### Dependence of the volume per atom of CeRu2Si2 (I4/mmm) on strain along [100] under uniaxial stress

The aim was to find the strain along [100] under uniaxial stress for which the volume per atom of CeRu2Si2 (I4/mmm) equals 17.084 Å³ within 0.008 Å³. All runs used PET-OMat-S in UPET. Calculations are available only at the following settings: -3, -2, -1 and 0 %.

We began at 0 %, which yields 17.141 Å³.

Because stretching a crystal usually gives it more volume, a value that is too high indicates on which side the target lies. The next run was therefore made at −1 % and yielded 17.081 Å³. This lies within the tolerance of the target value, and the search therefore stops here.